You wanted to know at which biaxial strain in the (001) plane CaTiPb2O6 (P4mm) has a volume per atom of 14.035 Å³, to within 0.008 Å³. I ran r2SCAN in VASP at several settings to find out. Keep in mind that the calculations can only be done at -0.75, 0, +0.75 and +1.5 %.

The first run, at 0 %, gave 14.105 Å³.

The value was above the target, so I added a run at -0.75 % to see the direction. That gave 14.152 Å³.

Wrong direction. Going to the other side, at +1.5 %, gave 13.987 Å³.

Drawing a straight line through the last two results puts the target near +0.85 %, so I went to the closest setting, +0.75 %, and got 14.040 Å³.

Since that falls inside the tolerance, no further runs were needed. In total it took four runs.

For reference, here are all of these runs in a table, in the order they were done.

\begin{tabular}{lr}
\hline
strain (\%) & volume per atom (Å³) \\
\hline
0 & 14.105 \\
-0.75 & 14.152 \\
1.5 & 13.987 \\
0.75 & 14.040 \\
\hline
\end{tabular}